### Picking a crystal with a set formation energy from crystals that contain titanium

The question is which of 11 crystals that contain titanium has a formation energy of −0.51 eV/atom, within 0.10 eV/atom. To answer it, the formation energy is calculated with PBE in VASP, one candidate after the other. For each candidate, the volume per atom is already available from earlier calculations.

<table>
<tr><th>candidate</th><th>structure</th><th>volume per atom (Å³)</th></tr>
<tr><td>Ti3SeS2</td><td>P-6m2</td><td>15.6</td></tr>
<tr><td>K2La2Ti3O10</td><td>I4/mmm</td><td>13.5</td></tr>
<tr><td>Ti3Al4W9</td><td>C2</td><td>15.7</td></tr>
<tr><td>TiAl4</td><td>R-3m</td><td>16.7</td></tr>
<tr><td>Ti10V3Ge</td><td>P6_3/mmc</td><td>16.7</td></tr>
<tr><td>ZrTi2Pb3O9</td><td>P4/mmm</td><td>13.3</td></tr>
<tr><td>Ti2CuPt</td><td>P4/mmm</td><td>15.3</td></tr>
<tr><td>Ti3GeAs4O2</td><td>P1</td><td>23.5</td></tr>
<tr><td>TiTa3P4</td><td>Pm-3m</td><td>16.1</td></tr>
<tr><td>CaTi2O5</td><td>Pmmn</td><td>13.4</td></tr>
<tr><td>Ba2TiRuO6</td><td>P4/mmm</td><td>13.1</td></tr>
</table>

Earlier results for crystals that contain titanium show that those with a larger volume per atom mostly have a higher formation energy. This guides the choice of candidates.

1. For K2La2Ti3O10, the first candidate, the calculated formation energy is −3.05 eV/atom.
2. This is too low, so a crystal with a larger volume per atom is tried next: TiAl4, whose volume per atom is 16.7 Å³. It gives −0.10 eV/atom.
3. Next comes TiTa3P4, whose volume per atom of 16.1 Å³ is closest to the linear estimate of 16.3 Å³. Its result is −0.61 eV/atom.

This crystal meets the target within the tolerance, which ends the search after three runs.